# Setting the mean nearest-neighbour distance of Ba4BiSb (I4mm) through the share of Ba replaced by Sr

The share of Ba replaced by Sr is sought at which the mean nearest-neighbour distance of Ba4BiSb (I4mm) reaches 3.510 Å, within 0.009 Å. This is answered by calculations with LDA in SIESTA. Runs are possible only at 0, 25, 50, 75 and 100 %.

The first run is made at 100 %. It gives 3.326 Å. Too low a value was returned by the first run. That run had been made at an extreme setting. For this reason the remaining candidates all lie on one side, and 75 % is taken next. The result is 3.344 Å. The step went the right way. It fell short, so 25 % is taken next. It gives 3.485 Å. The last step went the right way, but not far enough. So 0 % is tried, further on. It gives 3.511 Å. The tolerance is met, so no further runs are needed. Interpolated between runs, the exact value 3.510 Å would lie at about 1.0 %.

The runs are collected in the table below. They are given in the order in which they were carried out.

\begin{tabular}{lr}
\hline
share replaced (\%) & mean nearest-neighbour distance (Å) \\
\hline
100 & 3.326 \\
75 & 3.344 \\
25 & 3.485 \\
0 & 3.511 \\
\hline
\end{tabular}